## Finding the pressure that gives Y2TaNbO8 (P2) a chosen lattice parameter c

For Y2TaNbO8 (P2), I searched for the pressure that gives a lattice parameter c of 5.21 Å within 0.01 Å, using calculations with PBEsol in Quantum ESPRESSO. I could only run the calculations at 0, 4, 8 and 12 GPa.

At 0 GPa, where I began, the value came out as 5.28 Å. Because pressure usually shortens the lattice parameters, and my value was too high, I tried 8 GPa next and obtained 5.21 Å. Since this lies within the tolerance, I took it as the final result and stopped.